**Finding the biaxial strain in its plane at which HfSeS (single layer) reaches a target minimum direct gap**

Target: a minimum direct gap of 1.758 eV for HfSeS (single layer), within 0.030 eV. Setting to vary: biaxial strain in its plane. Each value is calculated with GLLB-SC in GPAW 26.7.0. The crystal structures were relaxed beforehand with r2SCAN. Runs are possible only at 0, +0.8, +1.6 and +2.4 %.

The search begins at +2.4 %, where the value is 2.132 eV. The first run used the setting at one end of the range, and its value came out too high. Only settings on one side remain, so +1.6 % is next. It gives 1.995 eV.

The last two runs define a straight line. It meets the target at roughly +0.22 %. At 0 %, the nearest setting, we get 1.699 eV. The target lies between the results at 0 % and +1.6 %. So the next run is at +0.8 %, between the two. It gives 1.851 eV. The search ends without a match. The target of 1.758 eV falls between the results for 0 % and +0.8 %. These are neighbouring settings, but both miss the tolerance. We report 0 %, which gives 1.699 eV. Linear interpolation puts the target near +0.31 %.